Here we have 14 crystals of the CsCl type, and we want the one whose shear modulus is 40.4 GPa, within 3.0 GPa. We'll compute shear modulus candidate by candidate with PET-OMat-S in UPET.

The table below collects the mean nearest-neighbour distance of the candidates, as found in earlier calculations.

```
candidate,mean nearest-neighbour distance (Å)
ScCu,2.8150
FeSn,2.7167
GdZn,3.1266
CuRh,2.5718
VRu,2.6031
ErZn,3.0619
AlRh,2.5985
CaTl,3.3821
MoSi,2.6368
CdAu,2.9369
ZnIr,2.6280
ScAg,2.9767
FeW,2.6064
AlPt,2.6765
```

So to pick the next candidate, we lean on what earlier results show for crystals of the CsCl type: those with a larger mean nearest-neighbour distance mostly have a lower shear modulus.

Starting with ErZn, the result is 32.8 GPa.

This is too low. A crystal with a smaller mean nearest-neighbour distance is next. This is ScAg, with a mean nearest-neighbour distance of 2.9767 Å. It gives 23.0 GPa.

So ScAg took us further from the target, even though mean nearest-neighbour distance said otherwise. Mean nearest-neighbour distance is only a rough guide, and the search continues. Since the result is below the target, we pick ScCu with its smaller mean nearest-neighbour distance of 2.8150 Å. That gives 36.7 GPa.

A straight line through the last two results puts the target at a mean nearest-neighbour distance of about 2.7713 Å. The closest remaining candidate is FeSn, at 2.7167 Å, and it gives 40.7 GPa.

That's within the tolerance of the target, so we have found our crystal.